Using PET-OMat-S in UPET, we calculate the minimum optical phonon frequency of 13 crystals of four elements one by one until we find a value within 3.00 cm⁻¹ of 39.95 cm⁻¹. Previous calculations provide the bulk modulus for every candidate:

| candidate | structure | bulk modulus (GPa) |
|---|---|---|
| MgZn2SeS2 | I-4m2 | 59 |
| Cd2Hg2TeS3 | P3m1 | 44 |
| MnCoNi5Pt | Immm | 181 |
| Cd6TeSe3S2 | P2 | 48 |
| TiTa2NbO8 | Cmmm | 206 |
| Sr4In2PN | Amm2 | 29 |
| Co2NiPdGe4 | Pm | 139 |
| AlGa4P3N2 | R3m | 96 |
| Zr4Nb2C3N3 | P3m1 | 245 |
| Ta4WMo3N8 | C2/m | 343 |
| MgHfCu2O4 | P-6m2 | 132 |
| Cu2HgSiSe4 | I-4 | 57 |
| TaAl2SbO8 | Cm | 173 |

We rely on a trend seen earlier for crystals of four elements: where the bulk modulus is higher, the minimum optical phonon frequency is mostly higher as well. This helps decide which candidate comes next. Starting with Zr4Nb2C3N3, we obtain 84.84 cm⁻¹. Too high. We move to a crystal with a lower bulk modulus, namely AlGa4P3N2 (96 GPa), which gives 58.31 cm⁻¹. To bring the value down toward the target, we try a lower bulk modulus. Cd6TeSe3S2, at 48 GPa, gives 14.68 cm⁻¹. A straight line through the last two results suggests a bulk modulus near 76 GPa. MgZn2SeS2, at 59 GPa, is the nearest remaining candidate and yields 71.14 cm⁻¹. Since the value is too high, the next choice is Cu2HgSiSe4, whose bulk modulus of 57 GPa is lower. It yields 39.81 cm⁻¹. This is close enough to the target, and the search among the candidates ends here after five runs.